We want to find the biaxial strain in the (001) plane at which the density of LiZnFe2As2 (Pmma) comes to 6.707 g/cm³, to within 0.010 g/cm³, and use PBEsol calculations in GPAW 26.7.0 for this purpose. The calculations can only be run at the following settings: -1, 0, +1 and +2 %.

The search begins at 0 %, where the value is 6.626 g/cm³.

As stretching a crystal usually lowers its density, and the present value is too low, the search moves towards −1 %. With this setting we obtain 6.708 g/cm³.

With this value inside the tolerance, the search is complete after two runs.

Between the runs, an interpolation places the exact value of 6.707 g/cm³ at about −0.99 %.